A prescribed mean nearest-neighbour distance for Mg2Ni (P6_222) and the biaxial strain in the (10-10) plane required to reach it

Calculations with PBEsol, performed with VASP 6.6.1, are used to establish at which biaxial strain in the (10-10) plane the mean nearest-neighbour distance of Mg2Ni (P6_222) comes to 2.607 Å within 0.001 Å. The settings open to calculation are restricted to -0.75, 0, +0.75 and +1.5 %.

The search is begun at +0.75 %, where 2.621 Å is obtained. The value obtained so far is too high. Since stretching a crystal usually moves its atoms apart, the next run is made at -0.75 %, which gives 2.607 Å. The deviation from the target of 2.607 Å is within the tolerance, so the search stops here, after two runs in all.